Among 11 crystals of space group Pmm2 that contain sulfur, one with an effective electron mass of 0.227 mₑ, within 0.020 mₑ, is sought. Each candidate gets a separate PBE calculation in GPAW 26.7.0.

From earlier calculations, the candidates have the following minimum direct gaps:

| candidate | minimum direct gap (eV) |
|---|---|
| MgCd2SnS4 | 1.7 |
| Cd8Te6SeS | 0.5 |
| NaYSO | 2.0 |
| Zr3HfS8 | 1.0 |
| Ba2Ti2SO5 | 1.8 |
| Zn3CdTe3S | 0.6 |
| ZnPbSeS | 1.4 |
| CdPb3Te3S | 0.9 |
| MgCdHg2S4 | 0.7 |
| YAgSO | 1.2 |
| Ge8Te3Se3S2 | 0.5 |

Earlier results for crystals of space group Pmm2 that contain sulfur show that a larger minimum direct gap mostly goes with a larger effective electron mass. This guides the choice. Candidate one is MgCdHg2S4, at 0.102 mₑ. Too low, so the search moves to a larger minimum direct gap and takes Zr3HfS8 (1.0 eV), which yields 0.195 mₑ. The last two results, joined by a straight line, place the target at a minimum direct gap of about 1.1 eV. YAgSO, at 1.2 eV, is nearest and gives 0.472 mₑ. The search ends without a match. The results so far and the rule that guided the search indicate that the wanted crystal should have a minimum direct gap between 1.0 eV and 1.2 eV, but no untried candidate falls in that range. The closest result was that of Zr3HfS8, at 0.195 mₑ.